This section locates the biaxial strain in the (0001) plane at which the calculated mean nearest-neighbour distance of ZnS (wurtzite) equals 2.3638 Å, within 0.0005 Å. All runs use PET-OMat-S in UPET. Only the settings 0, +1, +2 and +3 % are admissible for the calculations.

A first calculation at 0 % returns 2.3589 Å. The value obtained so far is too low. It is known that stretching a crystal usually moves its atoms apart, so the search moves to +1 % and obtains 2.3640 Å. No further adjustment is required, as this result meets the tolerance. Between the runs, the exact value of 2.3638 Å corresponds to about +0.96 %.